I want the pressure that brings the mean nearest-neighbour distance of AlP (zinc blende) to 2.360 Å, within 0.002 Å, and I find it through r2SCAN calculations in GPAW. Calculations can be run at 0, 1, 2 and 3 GPa, but not at values in between or beyond these.

The first run, at 0 GPa, gives 2.374 Å.
So far the result has been too high. Pressure usually brings the atoms closer together, which is why I chose 2 GPa for the next run. The result was 2.357 Å.
Since the target falls between the values at 0 GPa and 2 GPa, I try 1 GPa next and get 2.365 Å.
Between the neighbouring settings 1 GPa and 2 GPa the result passes 2.360 Å, but it lands within the tolerance at neither. The nearest result is 2.357 Å, at 2 GPa. A straight-line estimate places the target at about 1.6 GPa.

Below is the full list of runs described above, from first to last.

```
pressure (GPa)  mean nearest-neighbour distance (Å)
0                                             2.374
2                                             2.357
1                                             2.365
```